### Steering the density of Co3Rh (Cmmm) with the biaxial strain in the (010) plane

This search looks for the biaxial strain in the (010) plane that gives Co3Rh (Cmmm) a density of 9.81 g/cm³, within 0.01 g/cm³. Each run is a calculation with PBE in VASP. Runs were possible at a fixed set of values, namely -0.8, 0, +0.8 and +1.6 %.

We start at +0.8 %. The result is 9.69 g/cm³. A known effect guides the next step: stretching a crystal usually lowers its density. The value so far is too low. So the search moves to −0.8 %. That run gives 9.81 g/cm³. The value falls within the tolerance. With two runs, the search is complete.